Strain along [11-20] under uniaxial stress and the band gap of ZrSiC2 (P3m1)

This section asks one question. What strain along [11-20] under uniaxial stress gives ZrSiC2 (P3m1) a band gap of 1.23 eV, within 0.01 eV? Runs with r2SCAN in VASP settle it. The calculations can be done at -1.2, 0, +1.2 and +2.4 % only.

The first run, at 0 %, gives 1.13 eV. The result falls short of the target. We need a second point to find the direction. At +1.2 % we get 1.20 eV. The direction was right, the step too short. A run at +2.4 % goes further and gives 1.23 eV. This is close enough to the target of 1.23 eV. The search stops here.